The pressure giving a volume per atom of 15.631 Å³ ± 0.050 Å³ for La2O3 (P-3m1) is sought. Runs are made with vdW-DF-cx in SIESTA 5.4.2. Runs are possible only at the following settings: 0, 2, 4, 6 and 8 GPa.

The first run is made at 0 GPa. Result: 16.175 Å³.

Result so far: too high. It is known that pressure lowers the volume per atom. Accordingly, 2 GPa was run next and gave 15.919 Å³.

A straight line through the last two runs reaches the target at about 4.2 GPa. The nearest available setting, 4 GPa, gives 15.664 Å³.

The result lies within the tolerance of the target, so the search was ended after three runs.